Screening crystals that contain potassium by refractive index

Which of 12 crystals that contain potassium has a refractive index of 1.62, within 0.02? To find out, I calculated the refractive index of the candidates one at a time with PBEsol in VASP 6.6.1.

Earlier calculations provide the band gap for all of the candidates, which I list here.

```
candidate  structure  band gap (eV)
RbK3H4         Pm-3m            2.9
KNaTe         P4/nmm            2.0
KICl2           R-3m            2.1
K2NaCl3        P-3m1            5.0
K3NaSe2O8      P-3m1            3.7
K4HBr3         Pm-3m            3.3
KClO3         P2_1/m            5.4
KS             P-62m            1.4
K5Na3S4        P-43m            2.3
K3NaTe2O8      P-3m1            2.5
KLaTiO4       P4/nmm            2.4
KLaZr2O6      P4/mmm            3.0
```

The search was guided by a trend seen in earlier results for crystals that contain potassium, namely that a larger band gap mostly comes with a lower refractive index.

I began with KLaTiO4, whose refractive index came out as 2.13. As the value was too high, I moved to K2NaCl3, whose band gap of 5.0 eV is larger. It gave 1.57. This value is too low. A smaller band gap was called for, so I chose K3NaSe2O8, at 3.7 eV, which gave 1.60. This crystal is therefore the one sought, found after three runs.